We seek the pressure at which PH20C20S12O4F6 (P-1) has a lattice parameter a of 5.276 Å, to within 0.030 Å. The answer comes from HSE06+D3(BJ) calculations run in the unnamed plane-wave code. Calculations are available only at 0, 1.5, 3 and 6 GPa.

A first run at 0 GPa gives 5.677 Å. Because pressure usually shortens the lattice parameters, the search can respond to a value that is too high in a definite way. It continues with 3 GPa. That run gives 5.271 Å.

With this value the target is reached within the tolerance. The search is complete. An interpolation between the runs places the exact value of 5.276 Å near 2.96 GPa.